### AlInAs2 (R3m): finding the right pressure for a target maximum zone-centre phonon frequency without LO shift

Looking for the pressure that puts the maximum zone-centre phonon frequency without LO shift of AlInAs2 (R3m) at 359 cm⁻¹ to within 2 cm⁻¹, using PBEsol calculations in GPAW. The available settings are limited to 0, 2, 4 and 8 GPa, and the answer must be sought among these.

Run 1 at 0 GPa gives 349 cm⁻¹. First run was at the edge of the available settings, and the value fell short. That leaves only settings on one side to try. Running 2 GPa next: 360 cm⁻¹. That is within the tolerance, so the search stops here after two runs. For the record, interpolation between runs puts exactly 359 cm⁻¹ at about 1.82 GPa.